**Which of the crystals that contain aluminium meets a target effective electron mass?**

Among 14 crystals that contain aluminium, we seek one with an effective electron mass of 0.384 mₑ to within 0.030 mₑ, calculating the effective electron mass with r2SCAN in VASP for one candidate at a time. The crystal structures had previously been relaxed with PBE. Earlier calculations provide the minimum direct gap for every candidate, as summarised in the following table.

| candidate | structure | minimum direct gap (eV) |
|---|---|---|
| Al6PN5 | Cm | 1.130 |
| Al4P3N | P-43m | 0.972 |
| Al3Ga4InN8 | Cm | 2.159 |
| YAl2In3N6 | Cm | 1.291 |
| Al3Sb2As | Imm2 | 1.494 |
| Al2SbAs | P3m1 | 0.688 |
| BaZrAl2O6 | P4/mmm | 2.476 |
| Al8AsP7 | R3m | 2.610 |
| AlInO3 | R3c | 2.887 |
| Al4SbAs3 | P-43m | 1.115 |
| Al3Ga3AsP5 | Pmm2 | 1.851 |
| Mg4NbAlO8 | I-4 | 4.112 |
| HfAl2PbO6 | R32 | 3.530 |
| Al2GaBN4 | P3m1 | 3.691 |

In the case of crystals that contain aluminium, earlier work shows that a larger minimum direct gap is largely associated with a larger effective electron mass, and the search is steered accordingly.

We begin with Al6PN5, for which the effective electron mass is 0.278 mₑ.

As this falls short of the target, a crystal with a larger minimum direct gap is chosen next: YAl2In3N6, with 1.291 eV, which gives 0.184 mₑ.

The calculation for YAl2In3N6 runs against the rule of thumb, moving away from the target, so the minimum direct gap cannot be the only guide. We continue with the remaining candidates. With the value too low, a larger minimum direct gap is sought, and Al3Sb2As (1.494 eV) is selected. It returns 0.375 mₑ.

Agreement with 0.384 mₑ is achieved within the tolerance, identifying this crystal as the one sought.